For V2InAgO6 (P4/mmm), the pressure is sought at which its mean nearest-neighbour distance comes to 2.015 Å, within 0.002 Å, by means of PBEsol calculations performed with VASP. Calculations are available only at 0, 4, 8 and 16 GPa, so the answer can be given only in terms of these settings.

The search begins at 0 GPa, where the calculation yields 2.027 Å. It is established that pressure usually brings the atoms closer together. As the value found up to this point is too high, the search continued at 4 GPa, where the calculation gave 2.014 Å. Since this agrees with the target of 2.015 Å within the tolerance, no further runs are needed.